Using PBE+D3(BJ) in VASP 6.6.1, we look for the strain along [1-100] under uniaxial stress that brings the volume per atom of WMoS4 (R3m) to 17.419 Å³, within 0.020 Å³. We're limited here, because the only settings available for a run are -1.5, 0, +1.5 and +3 %.

First we try 0 %. That gives 17.270 Å³. The value so far is too low, and since stretching a crystal usually gives it more volume, the next setting to try is +1.5 %, which gives 17.419 Å³. That is close enough, and with two runs made the search is finished.